At which pressure does the mean nearest-neighbour distance of HfAlPd2 (Heusler) come to 2.695 Å, within 0.003 Å? I answered this with calculations using LDA in GPAW. Only 0, 4, 8 and 16 GPa can be used as settings.

I started at 4 GPa, which gives 2.710 Å. At this point the result was too high. It is known that pressure usually brings the atoms closer together, so the next run used 16 GPa and gave 2.663 Å. A straight line through the last two runs reaches the target at about 7.8 GPa. The nearest available setting is 8 GPa, which gives 2.693 Å. The value is within the tolerance, so the search was complete after three runs.